Among 11 crystals of four elements, one with a bulk modulus of 69 GPa, within 8 GPa, was sought. Each candidate was calculated in turn with PBEsol in VASP 6.6.1.

Values of the volume per atom were available from earlier calculations for all candidates. They are collected in the table below.

```
candidate    structure  volume per atom (Å³)
TiNbPtRu          P4mm                15.222
Rb2K2Br2O       I4/mmm                32.547
SiGeSb2O            Cc                23.732
NaSr2AsI2        P-6m2                34.722
AlGaIn2O6        P-6m2                11.257
ZnCdHg2S4         Amm2                23.635
Co3IrSi3Ge          R3                11.620
TaAlCoPt          P4mm                13.672
ZrHf3Ni4Sn4      P-43m                18.391
Al6Sb3AsP2          Cm                25.082
Al4NiPt2Ru        Pmmm                13.329
```

In earlier results for crystals of four elements, those with a larger volume per atom mostly had a lower bulk modulus, and this trend guided the search.

1. The search began with ZrHf3Ni4Sn4, whose bulk modulus came out as 139 GPa.
2. Being too high, this pointed to a crystal with a larger volume per atom. The choice was Al6Sb3AsP2, with 25.082 Å³, and it gave 64 GPa.

With this, the crystal matching 69 GPa had been found, after two runs.